Finding the strain along [100] under uniaxial stress at which Ta10Si3Ge3 (Fmm2) reaches the wanted volume per atom

We look for the strain along [100] under uniaxial stress at which Ta10Si3Ge3 (Fmm2) has a volume per atom of 16.55 Å³, within 0.01 Å³. All runs use PBE in Quantum ESPRESSO 7.5. Calculations can be run at -1, 0, +1 and +2 % and at no other settings.

We start at 0 % and obtain 16.41 Å³. The value so far is too low. Since stretching a crystal usually gives it more volume, the next run used +1 %, which gave 16.48 Å³. A straight line through the last two results meets the target at about +2.0 %, so we run at the nearest available setting, +2 %, and get 16.55 Å³. That lies within tolerance of the target of 16.55 Å³. The search ends after three runs.